**Search over biaxial strain in the (001) plane for a target strain normal to the plane in MgS (rock salt)**

Task: find the biaxial strain in the (001) plane at which the strain normal to the plane of MgS (rock salt) reaches −0.7 %, within 0.2 %. Calculations use PET-OMAD-S in UPET. No settings other than -3, -1.5, +1.5 and +3 % can be run.

The first run, at −1.5 %, gives 0.8 %. The result so far is too high, and a crystal that is stretched in a plane usually gets thinner across it. On that basis the search continues with +3 %, which returns −1.5 %.

By a linear estimate the target lies at about +1.4 %. The nearest setting, +1.5 %, is run next and gives −0.7 %. +1.5 % gives −0.7 %, which is within tolerance. The search is complete after three runs.